The task is to find, among 11 crystals of two elements, one with a volume per atom of 56.634 Å³ to within 0.900 Å³. Candidates are calculated one by one with PBE+D3(BJ)+SOC in SIESTA. The mean atomic mass of each candidate is already known and is listed below.

```
candidate	structure	mean atomic mass (u)
AlN	zinc blende	20.5
SrF2	fluorite	41.9
GaN	zinc blende	41.9
CaF2	fluorite	26.0
BeTe	zinc blende	68.3
BaF2	fluorite	58.4
BeSe	zinc blende	44.0
InAs	zinc blende	94.9
CsI	rock salt	129.9
MgI2	CdI2 type	92.7
InN	zinc blende	64.4
```

Within crystals of two elements, earlier work shows that a larger volume per atom is mostly found together with a higher mean atomic mass, and candidates are chosen accordingly. For MgI2, the first candidate, the volume per atom comes out at 33.582 Å³. The value lies below the target, so CsI, whose mean atomic mass of 129.9 u is higher, is calculated next, giving 56.962 Å³. With the target of 56.634 Å³ met within the tolerance, the search ends here, after two runs, with this crystal.